This example shows how to search for the strain along [100] under uniaxial stress that brings the mean nearest-neighbour distance of GaInAs2 (Cm) to 2.549 Å, within 0.001 Å. Each run is a MACE-MPA-0 calculation in MACE. You cannot pick any setting you like, though. A run can be carried out at -2.4, -1.2, 0, +1.2 and +2.4 % only.

Our first calculation is at 0 %. The result is 2.539 Å. With the value currently too low, we can use the fact that stretching a crystal usually moves its atoms apart. This points us to +2.4 %, which gives 2.549 Å. This is near enough to 2.549 Å, so we stop after two runs.